At which biaxial strain in the (0001) plane does the strain normal to the plane of In3AsP2 (P3m1) come to 0.665 %, to within 0.100 %? We answer this question with GFN1-xTB calculations in tblite. The search is restricted to the settings at which runs can be performed, namely -1.5, -0.75, +0.75 and +1.5 %.

At −1.5 %, the initial run gives 1.290 %. As the value found so far is too high and a crystal that is stretched in a plane usually gets thinner across it, the search continues with −0.75 %. The result at this setting is 0.640 %. The result therefore meets the target within the tolerance. In total, two runs were needed. For reference, interpolation between the runs gives about −0.779 % as the setting for exactly 0.665 %.